Which of the crystals that contain gold comes closest to the wanted elastic constant C11

We want to find, among 11 crystals that contain gold, one whose elastic constant C11 is 144 GPa to within 6 GPa. Each candidate is calculated in turn with PET-OMat-S in UPET. For each candidate, the volume per atom is known from earlier work, and the table below summarises it.

| candidate | volume per atom (Å³) |
|---|---|
| Sr2AgAuSb2 (P-6m2) | 29.07 |
| Ni3Au (Cu3Au type) | 12.55 |
| NiAuSi4 (P4/mmm) | 16.02 |
| HfAlAu (half-Heusler) | 20.66 |
| CdAu (CsCl type) | 19.50 |
| TiGaAu (half-Heusler) | 18.84 |
| VZn2Au (P4/mmm) | 15.10 |
| AlGaAu2O4 (R-3m) | 11.98 |
| Cu2AuSn3 (P-3m1) | 20.81 |
| Cu2AuSn (F-43m) | 16.52 |
| CrAuSe2 (P-3m1) | 20.03 |

For crystals that contain gold, earlier results suggest that the volume per atom and the elastic constant C11 mostly move in opposite directions, so those with a larger volume per atom tend to have a lower elastic constant C11. This guides the choice.

The search begins with AlGaAu2O4, at 248 GPa.

That is too high, so a crystal with a larger volume per atom is next: CrAuSe2, whose volume per atom is 20.03 Å³. It gives 100 GPa.

From a straight line through the previous two points, the target should correspond to a volume per atom near 17.64 Å³. Cu2AuSn, with 16.52 Å³, is the closest candidate left and comes out at 79 GPa.

With Cu2AuSn the value moved the wrong way, so factors other than the volume per atom must play a part. The search goes on. Because the result is too low, we choose VZn2Au next, whose volume per atom of 15.10 Å³ is smaller. Its value is 216 GPa.

Fitting a straight line through the two most recent results gives a volume per atom of about 15.85 Å³, and the nearest remaining candidate, NiAuSi4 at 16.02 Å³, yields 142 GPa.

This is the crystal we were looking for, so the search ends here, after five runs.